The question is which biaxial strain in the (001) plane brings the density of ZrO2 (P4_2/mnm) to 5.225 g/cm³, within 0.010 g/cm³. Calculations with PET-MAD-S 1.6 in UPET answer it. Runs are possible only at 0, +1.2, +2.4 and +3.6 %.

At +3.6 %, the first result is 5.047 g/cm³.

So far the result is too low. Since stretching a crystal usually lowers its density, the next setting is +2.4 %. It gave 5.133 g/cm³.

A straight line through the last two results points to roughly +1.1 %. The next run uses +1.2 %, the nearest setting. It yields 5.220 g/cm³.

This is within the tolerance. The search ends.